### Determination of the biaxial strain in the (100) plane at which GaIn2TlTe4 (I222) attains a target mean nearest-neighbour distance

We searched for the biaxial strain in the (100) plane that brought the mean nearest-neighbour distance of GaIn2TlTe4 (I222) to 2.864 Å, within 0.001 Å, using PBEsol calculations performed with GPAW. The grid of settings comprised -3.6, -2.4, -1.2 and 0 % only.

The search began at 0 %, where the value was 2.882 Å. The value obtained so far was too high. Since stretching a crystal usually moves its atoms apart, the next run used −2.4 %, which gave 2.868 Å. The straight line through the previous two runs crossed the target at about −3.1 %. At −3.6 %, the setting nearest to this, the value was 2.864 Å. This agreed with the target of 2.864 Å within the tolerance, and no more runs were needed after three runs.

The table below lists the complete set of runs, ordered as they were carried out.

```
strain (%)  mean nearest-neighbour distance (Å)
0                                         2.882
−2.4                                      2.868
−3.6                                      2.864
```